We sought the strain along [100] under uniaxial stress at which the density of KMoS2 (P-1) reached 4.40 g/cm³ to within 0.01 g/cm³, using PBEsol calculations in GPAW. Runs were possible only at -2, -1, 0, +1 and +2 %.

The search began at +1 %, with a result of 4.33 g/cm³.

The value was too low. Since stretching a crystal usually lowers its density, the next run used -1 %, which gave 4.37 g/cm³.

A linear estimate from the last two runs put the target near -2.5 %, so we ran at -2 %, the closest setting available. It gave 4.40 g/cm³.

That result lay close enough to the target of 4.40 g/cm³, so no further runs were made.